We ask at which biaxial strain in the (001) plane the band gap of WMoO6 (Pmc2_1) reaches 1.51 eV, within 0.01 eV, and answer with rev-vdW-DF2 calculations in VASP 6.6.1. Runs are available at 0, +0.5, +1 and +1.5 % and at no other setting.

A first calculation at 0 % gives 1.36 eV. Because the first run sits at an extreme setting and falls short of the target, every remaining candidate lies on one side of it. The next run uses +0.5 % and yields 1.44 eV.

A straight line through the last two runs reaches the target at about +0.94 %. The nearest available setting, +1 %, gives 1.51 eV. With this the search reaches 1.51 eV within the tolerance and stops.